At which pressure does the band gap of Al6AsP5 (P-4m2) come to 1.445 eV? The tolerance is 0.005 eV. Runs are done with PBE in GPAW 26.7.0. Calculations can be done for 0, 1, 2, 3 and 4 GPa and for no other settings.

First setting 4 GPa. The value comes out as 1.379 eV.

An extreme setting was used for the first run. The value it gave was too low. The search can only move one way from there. 2 GPa came next. It gave 1.423 eV.

The last two points on a straight line give about 1.0 GPa for the target. The run goes to 1 GPa, the nearest option, and gives 1.445 eV.

This is within the tolerance. The search ends here.